Calculations with PBEsol in CP2K are used to answer one question: at which pressure does W2MoS9 (Cmmm) reach a density of 3.90 g/cm³, within 0.01 g/cm³? The available settings are limited to 0, 0.5, 1 and 2 GPa. Other settings cannot be computed.

Our first run is at 0 GPa. It yields 3.81 g/cm³.

Here the result is too low. Since pressure raises the density, we can tell where to look rather than guess. The next run uses 1 GPa, and it yields 3.86 g/cm³.

Drawing a straight line through the last two results, we expect the target near 1.80 GPa. We run at 2 GPa, the closest setting available, and obtain 3.91 g/cm³.

The result lies within the tolerance, so no further runs are needed.